## Selecting from crystals that contain aluminium by minimum direct gap

Among 13 crystals that contain aluminium, one with a minimum direct gap of 2.9 eV (tolerance 0.2 eV) is sought. Each candidate is calculated separately, HSE06@PBE in GPAW 26.7.0. All geometries come from a prior relaxation with PBE. The table lists the mean atomic mass, known beforehand, for each candidate.

| candidate | mean atomic mass (u) |
|---|---|
| AlGaS3 (C2/m) | 38.58 |
| InAlN2 (P-4m2) | 42.45 |
| Al2GaBP4 (Cm) | 32.30 |
| YAl3N4 (C2/m) | 28.23 |
| TaAl3O7 (Cmmm) | 33.99 |
| AlGa3In2N6 (P3m1) | 45.82 |
| AlGaBAs3 (P3m1) | 55.38 |
| Al5GaN6 (P3m1) | 24.06 |
| LuYAl2O6 (P-3m1) | 41.38 |
| Ba2TaAlO6 (P4/mmm) | 57.86 |
| AlAgMo2O8 (P2) | 37.90 |
| Al2SbP (P3m1) | 51.67 |
| AlGa3SbAs3 (Cm) | 72.83 |

For crystals that contain aluminium, earlier results link mean atomic mass and minimum direct gap: where the mean atomic mass is higher, the minimum direct gap is mostly smaller. This sets the order of the search.

Run 1, Al2SbP: 0.8 eV.

To bring the value up, TaAl3O7 is chosen for its lower mean atomic mass (33.99 u). Result: 3.2 eV.

A straight line through the last two results puts the target at a mean atomic mass of about 36.20 u. Nearest remaining: AlAgMo2O8 (37.90 u), which gives 2.8 eV.

This crystal meets the target within the tolerance. The search stops here.